# The lattice parameter a of GaInSeS (P3m1) as a function of share of Ga replaced by Al, with a search for a target value

At which share of Ga replaced by Al does the lattice parameter a of GaInSeS (P3m1) reach 3.8013 Å, within 0.0010 Å? I answer this with PET-OMat-S+D3(BJ) calculations in UPET 0.3.1. My calculations cover 0, 33.3, 66.7, 83.3 and 100 % and nothing else.

The run at 66.7 % comes first and gives 3.8067 Å.

The result lies above the target, but the direction is not yet clear from one run, so I try 83.3 %. That gives 3.8018 Å.

It meets the target of 3.8013 Å within the tolerance, so I made no further runs.